Goal: a mean nearest-neighbour distance of 1.951 Å for HfZn2GeO6 (R3), within 0.001 Å, by tuning the biaxial strain in the (0001) plane. Calculations: PBEsol in Quantum ESPRESSO. The settings open to me are -0.8, 0, +0.8 and +1.6 %, and nothing else.

The first run, at -0.8 %, gives 1.945 Å. Result is too low. From physics, stretching a crystal usually moves its atoms apart. Next I ran 0 %, and it gave 1.951 Å. This is within tolerance, so the search ends after two runs.